Share of Si replaced by Ge required for a given Debye temperature of Si (diamond)

The aim is to find the share of Si replaced by Ge at which Si (diamond) has a Debye temperature of 318 K, within 7 K. The Debye temperature is calculated with PET-OMAD-S in UPET 0.3.1. The settings at which a run can be performed are 0, 25, 50, 87.5 and 100 %, and no intermediate values are available.

At 50 %, the first calculation yields 410 K. This is above the target. One run does not show which direction lowers the value, so a second run is made at 100 %. It gives 318 K. With this result inside the tolerance of the target, the search is complete.